It is to be determined at which pressure the lattice parameter c of CoBC (P-6m2) is 3.468 Å, with a tolerance of 0.003 Å. PBEsol calculations in SIESTA are used for this. Calculations can be carried out only at the following settings: 0, 1.5, 3 and 6 GPa.

A first run was made at 6 GPa, giving 3.424 Å. It is known that pressure usually shortens the lattice parameters. As the current value is too low, 1.5 GPa is chosen for the next run, and a value of 3.460 Å is obtained. According to a straight line through the last two points, the target lies at about 0.5 GPa. A run at the nearest setting, 0 GPa, yielded 3.473 Å. Between the neighbouring settings 0 GPa and 1.5 GPa, the results pass the target of 3.468 Å, yet neither is within the tolerance. It is estimated by linear interpolation that the target is reached at about 0.6 GPa. The closest value obtained is 3.473 Å, with 0 GPa.

All runs described above are listed below in the order in which they were carried out.

```
pressure (GPa),c (Å)
6,3.424
1.5,3.460
0,3.473
```